Finding the biaxial strain in the (001) plane that gives HfTeF2 (P4/mmm) the desired band gap

Calculations with B3LYP in VASP were used to determine at which biaxial strain in the (001) plane the band gap of HfTeF2 (P4/mmm) comes to 0.950 eV, within 0.010 eV. Before these calculations, all structures were relaxed with PBEsol. Runs are available at -2, -1, 0, +1 and +2 % and at no other settings, which means the setting in question can only be one of these.

A first calculation at 0 % yields 0.882 eV. Being too low, this value calls for a second run to settle the direction, made at +1 % and giving 0.953 eV.

This lies within the tolerance, so the search ends here after two runs. An interpolation between the runs places the exact value of 0.950 eV at roughly +0.96 %.